We are looking for a crystal with a mean nearest-neighbour distance of 2.6136 Å, within 0.0300 Å, among 12 crystals that contain tantalum. The mean nearest-neighbour distance of each candidate is calculated with PET-MAD-S 1.6 in UPET, one by one.

What we already know is the mean atomic mass of each crystal:

<table>
<tr><th>candidate</th><th>structure</th><th>mean atomic mass (u)</th></tr>
<tr><td>Sr2TaAlO6</td><td>Fm-3m</td><td>47.9</td></tr>
<tr><td>TaN</td><td>NiAs type</td><td>97.5</td></tr>
<tr><td>TaB</td><td>Cmcm</td><td>95.9</td></tr>
<tr><td>TaBiSe4</td><td>Cmmm</td><td>117.6</td></tr>
<tr><td>TaVCN</td><td>Cm</td><td>64.5</td></tr>
<tr><td>TaNbSi2</td><td>R-3m</td><td>82.5</td></tr>
<tr><td>HfTaN2</td><td>R3m</td><td>96.9</td></tr>
<tr><td>TaNbW2As8</td><td>Cm</td><td>103.4</td></tr>
<tr><td>TaNb3W4</td><td>Cmmm</td><td>149.4</td></tr>
<tr><td>TaNb6P7</td><td>P-6m2</td><td>68.2</td></tr>
<tr><td>TaMoN2</td><td>Pnnm</td><td>76.2</td></tr>
<tr><td>TaWGe4</td><td>P4/mmm</td><td>109.2</td></tr>
</table>

Past results for crystals that contain tantalum point the way, since a higher mean atomic mass in these crystals has mostly come with a larger mean nearest-neighbour distance. The first candidate is TaNb6P7, with a mean nearest-neighbour distance of 2.5415 Å. Since the value falls short, we look for a higher mean atomic mass and choose TaNbSi2, with 82.5 u. Its result is 2.5534 Å. The value lies below the target. A crystal with a higher mean atomic mass should help, so TaB (95.9 u) is next, giving 2.1435 Å. TaB breaks the rule of thumb. Its result lies further from the target, which shows that the mean atomic mass alone does not decide the outcome. Since the value falls short, we look for a higher mean atomic mass and choose TaNb3W4, with 149.4 u. Its result is 2.7508 Å. That is too high, so the next pick has a lower mean atomic mass: TaBiSe4, at 117.6 u. It gives 2.6138 Å. This crystal fits the target of 2.6136 Å, and the search ends here.